The aim of this part was to find the number of layers at which the minimum direct gap of Ga2SeS (P3m1) reached 3.034 eV, within 0.070 eV. To answer this, calculations were run with GLLB-SC in GPAW 26.7.0. For the geometry, structures that had previously been relaxed with r2SCAN+D3(BJ) were used. Runs were possible only at the settings 1, 2, 3 and 4 layers, so the calculations were limited to these values.

At 3 layers, the first calculation gave 2.672 eV. The value was below the target. Since one run could not show the direction, a second run was made at 4 layers, which gave 2.363 eV. The change moved away from the target, so I went to the other side, to 1 layer. It gave 3.851 eV. The results at 1 layer and 3 layers were on either side of the target, so a run was made at 2 layers in between. It gave 3.072 eV. The result was within the tolerance, and the search ended here after four runs.

Every calculation mentioned so far is shown in the table below, listed in the order in which it was run.

| layers | minimum direct gap (eV) |
|---|---|
| 3 | 2.672 |
| 4 | 2.363 |
| 1 | 3.851 |
| 2 | 3.072 |